Which of 12 crystals of three elements has a transverse speed of sound of 2.125 km/s, within 0.100 km/s? I calculate the transverse speed of sound candidate by candidate with PBE in the unnamed plane-wave code. The candidates and their known mean atomic masses:

| candidate | structure | mean atomic mass (u) |
|---|---|---|
| Si5GeC4 | I-4 | 26.1 |
| AlGaO3 | R32 | 28.9 |
| Ge4Se3S | Pm-3m | 69.9 |
| Al4CuIr | R-3m | 60.6 |
| Hf3TiS8 | Pmm2 | 70.0 |
| VAgO3 | Fd-3m | 41.4 |
| Cr2CdS4 | spinel | 49.2 |
| La4Mg3Zn | Im-3m | 86.7 |
| GaIn2N3 | Cm | 56.9 |
| YTiO3 | cubic perovskite | 37.0 |
| Sn4Se3S5 | R3m | 72.7 |
| Sn4Se7S | R3m | 88.3 |

Earlier results for crystals of three elements show that those with a higher mean atomic mass mostly have a lower transverse speed of sound. I use this to guide the choice of the next candidate.

1. I start with Sn4Se7S. Its transverse speed of sound comes out as 1.926 km/s.
2. The value is below the target. I move to La4Mg3Zn, whose mean atomic mass is lower (86.7 u), and obtain 2.116 km/s.

This crystal is the one I was looking for, so the search ends here.